The question here is which biaxial strain in the (001) plane gives CdGeS2 (I4/mcm) a volume per atom of 27.2 Å³, within 0.1 Å³. We calculate the volume per atom with rev-vdW-DF2, using VASP. Only the settings 0, +1.2, +2.4 and +3.6 % are open to us for calculations.

The first run, at 0 %, gives 25.9 Å³. The current value is too low, and stretching a crystal usually gives it more volume. The next setting is therefore +2.4 %. It returns 27.1 Å³. The result falls within the tolerance, so no further run is needed.